Sought: the pressure that gives Y3Pd4 (R-3) a volume per atom of 19.133 Å³ ± 0.040 Å³. Method: PET-OMAD-S. Program: UPET. Calculations are available only at 0, 1, 2 and 4 GPa.

The first run, at 0 GPa, gives 19.921 Å³.

The result is too high. The next setting, 1 GPa, was taken on the side indicated by the fact that pressure lowers the volume per atom. It gave 19.716 Å³.

A straight line through the last two results puts the target near 3.8 GPa. At 4 GPa, the nearest setting available, the value is 19.160 Å³.

The deviation from the target 19.133 Å³ is within the tolerance, so the search stops here.